Which of 9 crystals that contain lithium has a band gap of 5.566 eV, within 0.200 eV? Candidates are calculated one by one, using HSE06 in VASP 6.6.1. The crystal structures were relaxed beforehand with PBEsol. For guidance, the mean atomic mass of each candidate, already known, is tabulated below.

```
candidate	mean atomic mass (u)
LiScS2 (P-6m2)	29
Na7LiSe4 (P-43m)	40
LiAgSe (half-Heusler)	65
Li7SbO6 (R3)	19
Li2VSe2 (P-4m2)	45
Li2Ta2PbO7 (I4/mmm)	58
Li2SiO3 (Cmc2_1)	15
LiInW2O8 (P2)	51
Rb3LiGe4 (Pnma)	69
```

Past results for crystals that contain lithium suggest that a higher mean atomic mass mostly means a smaller band gap, and this is used to guide the search.

The first candidate is Na7LiSe4, with a band gap of 3.125 eV. The value falls short of the target. We therefore moved to Li7SbO6, whose mean atomic mass is lower at 19 u, and obtained 5.508 eV. That matches the target of 5.566 eV, so this is the crystal being looked for.